**Mg3Zn5O8 (P3m1): biaxial strain in the (11-20) plane required for a specified volume per atom**

The volume per atom of Mg3Zn5O8 (P3m1) depends on the biaxial strain in the (11-20) plane, and PBEsol runs in VASP are used to find where it reaches 11.76 Å³, within 0.02 Å³. The set of permitted settings is limited to -1, 0, +1 and +2 %.

A first calculation at 0 % gives 11.86 Å³. It is known that stretching a crystal usually gives it more volume. As the value so far is too high, −1 % is the appropriate next setting. It yields 11.76 Å³. This is within the tolerance of the target, and the search ends after two runs.